Finding the wanted transverse speed of sound among crystals of space group Fm-3m that contain aluminium

Among 11 crystals of space group Fm-3m that contain aluminium, I look for one with a transverse speed of sound of 4.17 km/s, within 0.05 km/s, calculating one candidate at a time with MACE-MPA-0 in MACE. I start from the known mean atomic mass of the candidates, listed here.

```
candidate  mean atomic mass (u)
La2AlRuO6                 50.19
Ba2AlOsS6                 68.42
Ba2AlRuO6                 49.87
KHf2AlO6                  51.91
KZr2AlO6                  34.45
Ba2NbAlO6                 49.05
Ca2AlSbO6                 32.49
Sc6Al2O                   37.74
ScZrAl6                   37.26
Ba2AlOsO6                 58.79
AlFe6SnC2                 50.48
```

Earlier results for crystals of space group Fm-3m that contain aluminium show that those with a higher mean atomic mass mostly have a lower transverse speed of sound, and I use that to guide the choice. I start with La2AlRuO6, which gives 2.93 km/s. Too low, so I move to a lower mean atomic mass. Ca2AlSbO6 has 32.49 u and comes out at 4.59 km/s. A linear estimate places the target at a mean atomic mass near 36.97 u. Among the remaining crystals, ScZrAl6 with 37.26 u is closest. It gives 4.15 km/s. It falls within the tolerance, so this crystal is the one, found after three runs.